Data on Si (P6_3/mmc): biaxial strain in the (0001) plane and the resulting mean nearest-neighbour distance

The aim is to find the biaxial strain in the (0001) plane at which the mean nearest-neighbour distance of Si (P6_3/mmc) reaches 2.4019 Å, to within 0.0010 Å. The mean nearest-neighbour distance is calculated with MACE-MPA-0 in MACE. Calculations are available only at the following settings: 0, +1.5, +3 and +4.5 %.

The first run, at 0 %, gives 2.3684 Å. Because stretching a crystal usually moves its atoms apart, a value that is too low points the search towards +3 %, where the result is 2.3990 Å.

That moved towards the target without reaching it, so the search goes further, to +4.5 %, which gives 2.4025 Å. This is within the tolerance, and the search ends after three runs. Between the runs, interpolation puts exactly 2.4019 Å at about +4.24 %.